At which pressure does the mean nearest-neighbour distance of YMgScO4 (Aem2) reach 1.97 Å, to within 0.01 Å? Calculations with PBE in the unnamed plane-wave code can answer that. Runs are possible at 0, 3, 6 and 12 GPa, and at no other settings.

A first calculation is made at 0 GPa. It returns 2.02 Å. It is well established that pressure usually brings the atoms closer together. Given that the current value is too high, 3 GPa is the natural next choice, and it yields 2.00 Å. A straight line through the last two runs reaches the target at about 7.5 GPa. The nearest available setting is 6 GPa, which gives 1.99 Å. By a linear estimate from the last two runs, the target lies near 12.0 GPa. The run at 12 GPa, the nearest setting available, gives 1.97 Å. That is within the tolerance, so the search ends after four runs.